The lattice parameter a of Hf3CN2 (P2_1/m) depends on the share of Hf replaced by Zr. We look for the setting that gives 5.565 Å, within 0.005 Å. Each run uses PBEsol in VASP 6.6.1. Only a fixed set of settings is available: 0, 33.3, 50, 83.3 and 100 %.

Run one uses 50 % and yields 5.594 Å. The value is too high. One run does not show which way to go, so we try 0 %. It gives 5.554 Å. Between 0 % and 50 % the value crosses the target. At 33.3 %, inside this range, we find 5.581 Å. The search ends without a match. Results for 0 % and 33.3 % bracket the target of 5.565 Å, but both miss the tolerance. We report 0 % as the closest, at 5.554 Å. Linear interpolation puts the target near 14 %.